Our question: among 12 crystals that contain lanthanum, which one has a band gap of 5.971 eV, to within 0.100 eV? Each candidate is calculated separately with r2SCAN0 in VASP. The structures used here were relaxed beforehand with PBE, another method.

The table below gives the mean atomic mass of each candidate, which we know beforehand.

| candidate | structure | mean atomic mass (u) |
|---|---|---|
| La4HfTi3O14 | R-3m | 50 |
| LaLuO3 | I4/mcm | 72 |
| LaYSc2O6 | P-6m2 | 41 |
| La2Ti2O7 | Cmc2_1 | 44 |
| La2TiPbO6 | R-3 | 63 |
| LaZnSbO | P4/nmm | 86 |
| LaYO3 | Pnma | 55 |
| Cs2LiLaCl6 | P4/mmm | 62 |
| BaLa2TiO6 | R32 | 56 |
| LaZnPO | P4/nmm | 63 |
| LaZnNO | P4/nmm | 59 |
| La2TiO5 | Pnma | 51 |

Among crystals that contain lanthanum, earlier results show that the band gap is mostly smaller when the mean atomic mass is higher. This guides our choice of candidate.

1. To begin, we take LaZnPO, which gives 2.388 eV.
2. To bring the value up toward the target, we try LaYSc2O6, with a lower mean atomic mass of 41 u. The result is 5.915 eV.

This lies within the tolerance, so the search ends with this crystal.